Runs with PBEsol in the unnamed plane-wave code are made on 14 crystals of space group P1, one candidate at a time, to find one with a bulk modulus of 55 GPa to within 5 GPa. Earlier calculations give the following values of mean nearest-neighbour distance for the candidates.

```
candidate      mean nearest-neighbour distance (Å)
ScInSiGeO7                                   1.757
AlGaCu2SeS3                                  2.284
ZrHf2Si3N8                                   1.804
HfTi3Se8                                     2.523
Sc2AlGa4InO12                                1.879
Li2AlInSeS3                                  2.343
B3PC6N2                                      1.586
AlTlCu2SeS3                                  2.321
AlInCu2SeS3                                  2.311
Si8GeSn                                      2.379
TaNbV2O10                                    1.773
Si3GeSnC                                     2.042
Mg2GeSnAs3P                                  2.450
Si2GeSnO8                                    1.683
```

Among crystals of space group P1, a larger mean nearest-neighbour distance has mostly gone with a lower bulk modulus in earlier results. The search uses this as a guide.

Starting with Sc2AlGa4InO12: 152 GPa.

Above target, hence a candidate with a larger mean nearest-neighbour distance: AlGaCu2SeS3, with 2.284 Å, giving 85 GPa.

A straight line through the last two results puts the target at a mean nearest-neighbour distance of about 2.465 Å. Of those left, Mg2GeSnAs3P (2.450 Å) is nearest, and it gives 56 GPa.

This crystal is the one sought, and the search ends.